For Ta3NbC4 (C2/m), the aim is a volume per atom of 11.487 Å³, within 0.020 Å³. The question is what biaxial strain in the (001) plane gets there, and r2SCAN calculations in VASP answer it. Runs are possible at 0, +1, +2 and +3 %, and at no other settings.

A first calculation is made at 0 %. It returns 11.175 Å³.

It is well established that stretching a crystal usually gives it more volume. Given that the current value is too low, +2 % is the natural next choice, and it yields 11.500 Å³.

That is within the tolerance, so the search ends after two runs.

Interpolated between the calculated points, the setting for exactly 11.487 Å³ comes to about +1.92 %.